This brief looks for the biaxial strain in the (100) plane at which AlGa2N3 (Cm) has a band gap of 2.52 eV, to within 0.04 eV. The calculations use PBEsol and are run with VASP 6.6.1. For reference, the available settings are 0, +1.5, +3 and +4.5 %, and no others.

The search starts at +1.5 %, with a result of 2.33 eV.

With the value too low and only one point so far, we add a run at +3 %, which gives 2.08 eV.

From the last two runs, a linear estimate gives roughly +0.4 %. The next run is at 0 %, the nearest available setting, with a result of 2.54 eV.

The value is now close enough to 2.52 eV, and the search ends after three runs.

The following table gathers these runs in the sequence in which they were performed.

| strain (%) | band gap (eV) |
|---|---|
| 1.5 | 2.33 |
| 3 | 2.08 |
| 0 | 2.54 |